Calculations with GPAW 26.7.0 at the WC level were used to find the strain along [100] under uniaxial stress for which the band gap of Si2N2O (Cmc2_1) lies within 0.02 eV of 5.19 eV. I took the structures from an earlier relaxation with LDA. I could run the calculations only at the following settings: -2, -1, 0, +1 and +2 %.

A first run at −2 % resulted in 5.25 eV. At the extreme setting used first, the result came out too high. This left settings on one side only, and the following run, at −1 %, gave 5.19 eV. The result meets the target of 5.19 eV within the tolerance, which ended the search after two runs.